The question here is which thickness of a film with (001) faces sets the ionisation energy of Na3AsS4 (I-43m) to 5.93 eV, within 0.01 eV, and we answer it with PBEsol calculations in GPAW. The available settings are 7, 10.5, 14 and 17.5 Å, and no others.

We start at 10.5 Å and obtain 5.97 eV. This lies above the target, and a single run does not show which way to go, so we make a second run at 7 Å, which gives 6.18 eV.

The last step goes the wrong way, so we turn to 17.5 Å, on the other side, and obtain 5.93 eV. This lies within the tolerance of the target, so the search ends.